We want the biaxial strain in the (0001) plane at which Sn2Se3S (P3m1) has a mean nearest-neighbour distance of 2.7131 Å, with a tolerance of 0.0020 Å. Each run is a PET-OMat-S+D3(BJ) calculation in UPET. Runs can be done at -1, 0, +1 and +2 %, and at no other setting.

Run 1 is at 0 % and gives 2.6910 Å. The next run uses +2 % and gives 2.7118 Å. This choice follows from two facts: the value so far is too low, and stretching a crystal usually moves its atoms apart. This lies within the tolerance around the target, and the search is complete after two runs.